## Finding the share of Zr replaced by Ta at which Zr2SiGe (Pmmm) reaches a target density

We want the share of Zr replaced by Ta at which Zr2SiGe (Pmmm) has a density of 10.293 g/cm³. A tolerance of 0.300 g/cm³ is allowed. The runs use PBE in VASP. The setting is limited to a fixed set. It can take 0, 25, 50, 75 and 100 %, and nothing in between.

The search begins at 100 %, where the value is 11.678 g/cm³. The first run used the setting at one end of the range, and its value came out too high. Only settings on one side remain, so 50 % is next. It gives 8.807 g/cm³.

Draw a straight line through the last two points. It hits the target near 76 %. The next run is at 75 % and gives 10.214 g/cm³. That is close enough to 10.293 g/cm³. We stop here.